Selecting a crystal from crystals that contain oxygen by its minimum direct gap

This part of the report searches 10 crystals that contain oxygen for one with a minimum direct gap of 5.68 eV, within 0.20 eV, and the minimum direct gap of each candidate is calculated in turn with PBE0@PBE in GPAW 26.7.0. Before these calculations, the structures of the crystals had been relaxed with a different method, PBEsol. For each candidate, the mean atomic mass is already known, as shown in the table below.

```
candidate            mean atomic mass (u)
HfSiCO6 (P1)                           35
YTaO4 (I-4m2)                          56
ZrO2 (I4/m)                            41
TlPO3 (P-42_1c)                        57
TaAsO4 (Pmn2_1)                        53
SrCaO2 (P-6m2)                         40
MgGa3InCdO8 (R3m)                      42
GeSn3O8 (C2/m)                         46
Li2O (antifluorite)                    10
MgZn2CdO4 (P3m1)                       41
```

For crystals that contain oxygen, earlier results indicate that a higher mean atomic mass usually goes together with a smaller minimum direct gap. This helped in deciding which candidate to try.

The first candidate is GeSn3O8, whose minimum direct gap comes out as 3.42 eV.

As this is too low, a crystal with a lower mean atomic mass was needed, so HfSiCO6 (mean atomic mass of 35 u) came next and gave 7.51 eV.

The last two results give a straight line that reaches the target at a mean atomic mass of roughly 40 u, and SrCaO2, whose mean atomic mass of 40 u is nearest among those left, gives 5.72 eV.

As this falls within the allowed deviation from 5.68 eV, this crystal is the one that was sought, and the search stopped here.